Target: a bulk modulus of 226.4 GPa, within 5.0 GPa, among 12 crystals of space group R-3m that contain oxygen. Each candidate is calculated separately with PET-OMAD-S in UPET. Earlier calculations give the following values of the mean nearest-neighbour distance for the candidates.

```json
[
  {"candidate": "NaRhO2", "mean nearest-neighbour distance (Å)": 2.14},
  {"candidate": "NaYO2", "mean nearest-neighbour distance (Å)": 2.34},
  {"candidate": "NaScO2", "mean nearest-neighbour distance (Å)": 2.20},
  {"candidate": "LiCoO2", "mean nearest-neighbour distance (Å)": 1.95},
  {"candidate": "CaMgO2", "mean nearest-neighbour distance (Å)": 2.22},
  {"candidate": "KLaO2", "mean nearest-neighbour distance (Å)": 2.56},
  {"candidate": "RbLaO2", "mean nearest-neighbour distance (Å)": 2.59},
  {"candidate": "ScAuO2", "mean nearest-neighbour distance (Å)": 2.05},
  {"candidate": "NaTlO2", "mean nearest-neighbour distance (Å)": 2.35},
  {"candidate": "NaInO2", "mean nearest-neighbour distance (Å)": 2.27},
  {"candidate": "CoPdO2", "mean nearest-neighbour distance (Å)": 1.91},
  {"candidate": "PdIrO2", "mean nearest-neighbour distance (Å)": 2.01}
]
```

Among crystals of space group R-3m that contain oxygen, a larger mean nearest-neighbour distance mostly goes with a lower bulk modulus, according to earlier results. The choice of the next candidate follows this trend. The first candidate is NaRhO2. Its bulk modulus comes out as 124.2 GPa. Below target, so the next choice is CoPdO2, with a smaller mean nearest-neighbour distance of 1.91 Å. It yields 224.2 GPa. This meets the target within the tolerance, and the search among the crystals ends here.